# A target minimum direct gap among crystals of space group P2_1/c

We searched 12 crystals of space group P2_1/c for a minimum direct gap of 1.92 eV (tolerance 0.20 eV), calculating one candidate after another with r2SCAN in the unnamed plane-wave code.

Earlier calculations give the mean nearest-neighbour distance of each candidate:

```
candidate	mean nearest-neighbour distance (Å)
ZrGeO4	1.919
HfSnO4	2.064
SnO2	1.979
IrAs2	2.442
Ca4GeN4	2.114
La2ScInO6	2.166
HgP4	2.244
NbSbO4	1.915
Na2Be2O3	1.796
CuP2	2.214
SiO2	1.608
MgAlPO5	1.644
```

Going by earlier results for crystals of space group P2_1/c, candidates with a larger mean nearest-neighbour distance should mostly have a smaller minimum direct gap, so the choice is made on that basis.

For Na2Be2O3, the first candidate, the minimum direct gap is 5.17 eV.

The value is too high, so the next candidate, CuP2, has a larger mean nearest-neighbour distance (2.214 Å). It yields 1.02 eV.

The last two results, taken on a straight line, point to a mean nearest-neighbour distance near 2.123 Å. Next is Ca4GeN4, closest at 2.114 Å. It gives 1.84 eV.

This meets the target of 1.92 eV, so it is the crystal in question.